Problem: at which pressure does the density of Zn2GaAgO4 (P2/m) reach 6.65 g/cm³, to within 0.01 g/cm³? We answer this with PET-OMat-S calculations in UPET 0.3.1. Keep in mind that calculations are available only at 0, 2, 4 and 6 GPa, so the answer has to be one of these settings.

A first run at 0 GPa gives 6.54 g/cm³. So far the result is too low. Recall that pressure raises the density. Following that, we try 4 GPa next and obtain 6.74 g/cm³. A straight line through the last two runs reaches the target at about 2.2 GPa. The nearest available setting is 2 GPa, which gives 6.65 g/cm³. The target is met within the tolerance, and the search is complete.